For AlGaPN (Pmm2), the question was at which biaxial strain in the (001) plane its in-plane stress would equal 1.959 GPa, to within 0.400 GPa. Runs with r2SCAN+D3(BJ) in VASP were made to answer it. Only the settings -2, -1, +1 and +2 % were available for the runs.

The search began at -2 %, which gave -4.102 GPa.

At this stage the result was too low. It is known that more stretching needs more tensile stress, so the search moved to +1 %. There the value was 1.912 GPa.

Since this fell within the tolerance, the search stopped after two runs.